### The lattice parameter c of GaBAs2 (R3m) as a function of pressure

For GaBAs2 (R3m) I wanted the pressure at which the lattice parameter c reaches 17.846 Å, within 0.020 Å. I searched for it with LDA calculations in SIESTA. The available settings are 0, 3, 6 and 12 GPa. No runs are possible between or beyond these values.

At 0 GPa, the first run gave 18.334 Å.

The current value is too high. Pressure usually shortens the lattice parameters, so I chose 3 GPa as the next setting. It gave 18.185 Å.

The last two runs put the target at about 9.8 GPa on a straight line. At 12 GPa, the nearest available setting, I got 17.841 Å.

Since this lies within the tolerance, no further runs were needed. The search took three runs in total.